Search among crystals of space group Pmma for a target shear modulus

Which of 12 crystals of space group Pmma has a shear modulus of 134.34 GPa, within 5.00 GPa? Candidates are run in turn with SevenNet-l3i5 in SevenNet.

The candidates and their volumes per atom, as obtained in earlier calculations, are listed here.

| candidate | volume per atom (Å³) |
|---|---|
| Sr2SiGeO6 | 10.766 |
| TaNbC2 | 11.346 |
| CaScAl4 | 19.763 |
| TaNbP2 | 16.103 |
| GeSn | 29.240 |
| WMoN2 | 10.226 |
| NiCuSn2 | 18.160 |
| HfCoSi2 | 15.056 |
| HfPdSi2 | 16.555 |
| CrFeTe2 | 20.363 |
| MnCoTe2 | 17.464 |
| PtW | 15.555 |

In earlier results for crystals of space group Pmma, volumes per atom and shear moduli mostly moved in opposite directions: a larger volume per atom, a lower shear modulus. This trend guides the selection here. Run 1: NiCuSn2, 18.92 GPa. The value falls short of the target. Next is WMoN2, which has a smaller volume per atom (10.226 Å³). Result: 131.59 GPa. WMoN2 gives 131.59 GPa, which is within tolerance. The search is complete after two runs.